This run series determines the pressure at which the band gap of HfSn3O8 (P-42m) reaches 2.612 eV, within 0.009 eV. Each run is an r2SCAN calculation in the unnamed code. The available settings are limited to 0, 2, 4 and 6 GPa.

The starting setting is 6 GPa. The calculated value there is 2.669 eV. With 2 GPa, the second run gives 2.545 eV. It is chosen because the first run, made at the end of the range, gave a value that is too high. Only one side of the range was left to search. Fitting a straight line to the last two runs gives an estimate of 4.2 GPa. The run is made at 4 GPa, the nearest available setting. The result is 2.608 eV. With 2.608 eV, the run at 4 GPa satisfies the target. No further runs are needed. The search used three runs.